At what strain along [001] under uniaxial stress does the density of states near the Fermi level of Fe2NiRu (P4/mmm) reach 1.50 states/eV per atom, within 0.01 states/eV per atom? Calculations with RPBE in the unnamed plane-wave code are used to answer this. Before these calculations, the structures were relaxed with PBEsol. The settings open to calculation are restricted to 0, +1, +2 and +3 %.

A first run at +1 % gives 1.31 states/eV per atom. This is too low, and a single run cannot show which way to move, so a second run is made at 0 %. It gives 1.22 states/eV per atom. From the last two runs, a linear estimate puts the target at about +3.1 %. At +3 %, the nearest setting to this, the result is 1.50 states/eV per atom. This falls within the tolerance of the target, so the search ends.

The runs described above are listed below in the order in which they were carried out.

\begin{tabular}{lr}
\hline
strain (\%) & DOS within 0.2 eV of the Fermi level (states/eV per atom) \\
\hline
1 & 1.31 \\
0 & 1.22 \\
3 & 1.50 \\
\hline
\end{tabular}